## Search over strain along [010] under uniaxial stress for a given volume per atom of PdPt3Ge4 (Pm)

The aim is to find the strain along [010] under uniaxial stress at which the volume per atom of PdPt3Ge4 (Pm) reaches 16.415 Å³, within 0.010 Å³. This is determined from r2SCAN calculations in VASP. Results can be obtained for -2, -1, 0, +1 and +2 %, and for no setting in between or beyond.

A first run at 0 % yields 16.371 Å³. The last result is too low. Given that stretching a crystal usually gives it more volume, the search moves to +1 %. This setting yields 16.421 Å³. The run at +1 % gives 16.421 Å³, which meets the target of 16.415 Å³ after two runs. An interpolation between the runs puts the exact value of 16.415 Å³ at about +0.88 %.